I am searching for the share of Hf replaced by Zr that brings the lattice parameter c of SrHfO3 (I4/mcm) to 8.3814 Å, within 0.0030 Å. Each run is a PBE calculation in SIESTA 5.4.2. My runs have to be done at one of 0, 25, 50, 75 and 100 %.

I started at 75 % and got 8.3909 Å. That is too high, and one run does not tell me which way to go, so I made a second run at 50 %. It gives 8.3751 Å. No setting hits the target. 50 % and 75 % are neighbours, and 8.3814 Å lies between their results, but neither is within tolerance. The closest is 50 % with 8.3751 Å. A straight line between the two reaches 8.3814 Å at about 60 %.